# Search over biaxial strain in the (010) plane for a prescribed band gap in SiGe (Pmma)

Calculations with HSEsol in VASP were used to find the biaxial strain in the (010) plane that brings the band gap of SiGe (Pmma) to 0.868 eV within 0.030 eV. Atomic positions and cell parameters were taken from earlier relaxations with PBEsol. The computed settings are restricted to 0, +1, +2 and +3 %.

The initial calculation at +3 % yields 0.366 eV. An end setting was used first and its value is too low. Only one side is left to search, and +2 % comes next, with 0.566 eV.

Moving on in the same direction to 0 % gives 0.876 eV. This value lies within the tolerance of the target, and the search stops here. Interpolation between the runs places exactly 0.868 eV at about +0.05 %.

The runs are collected below in the order in which they were made.

| strain (%) | band gap (eV) |
|---|---|
| 3 | 0.366 |
| 2 | 0.566 |
| 0 | 0.876 |